Which of 8 cadmium-doped crystals that contain aluminium has a change in volume per atom of 2.71 %, within 0.07 %? The change in volume per atom is calculated for one candidate at a time, with PET-OMat-S in UPET 0.3.1.

The table lists the candidates with their distance to the site's neighbours. The values come from earlier calculations.

```
candidate  crystal structure                      defect  mean distance to neighbours (Å)
Al2PbS4                 Cccm  Cd-doped, cell of 28 atoms                           2.5519
AlAuO2              P6_3/mmc  Cd-doped, cell of 32 atoms                           2.1841
AlInO3                   R32  Cd-doped, cell of 40 atoms                           2.3384
MgAl2                   Cmcm  Cd-doped, cell of 36 atoms                           3.0212
AlGaIn2N4                I-4  Cd-doped, cell of 32 atoms                           2.2281
ScAl2GaN4                 Pm  Cd-doped, cell of 32 atoms                           2.2178
MnAl               CsCl type  Cd-doped, cell of 32 atoms                           2.6427
Al5Mo                   R-3c  Cd-doped, cell of 36 atoms                           2.8549
```

Earlier results for cadmium-doped crystals that contain aluminium suggest a rule. A larger distance to the site's neighbours mostly comes with a smaller change in volume per atom. Candidates were chosen with this in mind. First, Cd-doped AlInO3 is tried. It gives a change in volume per atom of 0.75 %. This is too low. A crystal with a smaller distance to the site's neighbours is next. This is Cd-doped AlAuO2, with a distance to the site's neighbours of 2.1841 Å. It gives 4.10 %. The last two results define a straight line. It reaches the target near a distance to the site's neighbours of 2.2481 Å. Cd-doped AlGaIn2N4, with 2.2281 Å, is closest. It yields 2.41 %. The result is too low. The next crystal, Cd-doped ScAl2GaN4, has a smaller distance to the site's neighbours of 2.2178 Å. It yields 2.64 %. This crystal is therefore the one sought.